Strain along [0001] under uniaxial stress as a control parameter for the net spin moment per atom of FeCoNi (P3m1)

The question addressed here is the strain along [0001] under uniaxial stress needed for the net spin moment per atom of FeCoNi (P3m1) to reach 1.304 μB within 0.007 μB. It is answered by LDA calculations run in FLEUR MaX-R8.1. The geometries had been optimized with PBEsol prior to the calculations reported here. Calculations are available only at -2, 0, +1 and +2 %.

The first run, at 0 %, gives 1.404 μB. This is too high, and a single run does not show which direction lowers it, so a second run is made at +1 %. It gives 1.427 μB.

The direction was wrong, so the setting is changed to -2 % on the other side. There the value is 1.307 μB. The value falls within the tolerance, which ends the search after three runs.